The task is to find, among 14 films with (11-20) faces, a crystal with an ionisation energy of 4.960 eV, to within 0.070 eV. Each candidate is calculated separately with PBE in VASP.

Earlier calculations give the band gap of each candidate. The table below lists these values.

```
candidate           crystal structure             film  band gap (eV)
Cd2TeSe(11-20)                   P3m1            9.1 Å           1.47
TiSiC2(11-20)                     R3m            8.0 Å           0.67
Mg2PCl(11-20)                    P3m1            4.0 Å           1.81
Al2Ga2SbAs3(11-20)                R3m            4.2 Å           1.64
GaCuO2(11-20)                P6_3/mmc            6.0 Å           0.72
KBrO3(11-20)                      R3m            9.1 Å           4.33
MgZnSeS(11-20)                   P3m1           16.1 Å           2.18
InAlSb2(11-20)                    R3m           11.4 Å           0.63
GaCuAsBr(11-20)                   R3m            8.1 Å           1.35
ZnCdSeS(11-20)                   P3m1            6.2 Å           2.03
SiSn3(11-20)                      R3m  6.7 Å, H-capped           0.99
MgHgTeSe(11-20)                   R3m           13.5 Å           1.00
RbAsF6(11-20)                     R-3            7.8 Å           5.15
LiAlO2(11-20)                    R-3m            8.4 Å           3.52
```

We can make use of earlier results for films with (11-20) faces. In those, the band gap and the ionisation energy mostly rise together, so a larger band gap points to a higher ionisation energy. The first candidate is Al2Ga2SbAs3(11-20), which gives 5.306 eV. That is too high, so next we pick a crystal with a smaller band gap: GaCuAsBr(11-20), at 1.35 eV. It gives 5.186 eV. The last two results define a straight line. It reaches the target at a band gap of roughly 0.80 eV, so we take GaCuO2(11-20), with 0.72 eV. The result is 4.975 eV. GaCuO2(11-20) meets the target with 4.975 eV. The search ends after three runs.